The question is which of 12 crystals of space group Cmmm has a minimum direct gap of 3.848 eV, within 0.100 eV. The minimum direct gap is calculated with r2SCAN in VASP 6.6.1, one candidate at a time. Previous calculations provide the formation energy for all candidates, as follows:

```
candidate,formation energy (eV/atom)
ZrHf2SiO8,-3.504
TaInO4,-2.605
VGaO4,-2.278
Sr2OF2,-3.483
Zn2GeO4,-1.677
ZrHf2Pb3O9,-2.789
Ta2O5,-3.101
Ba2SrTi3O9,-3.463
VInO4,-2.126
Sr3ZnO4,-2.490
Ca2OF2,-3.536
NbInO4,-2.500
```

For crystals of space group Cmmm, earlier results show a smaller minimum direct gap mostly in those with a higher formation energy. The search follows this.

Ta2O5 comes first. The calculation gives 3.277 eV. That is too low, so the next candidate has a lower formation energy: Ba2SrTi3O9, at −3.463 eV/atom. It gives 2.356 eV. Against the rule of thumb, Ba2SrTi3O9 moved the value away from the target. The formation energy evidently does not decide alone. I continued from there. Since the value is too low, the next choice is Ca2OF2, whose formation energy is lower at −3.536 eV/atom. The result is 3.807 eV. So this crystal is the one that was wanted, and no further candidates need to be checked.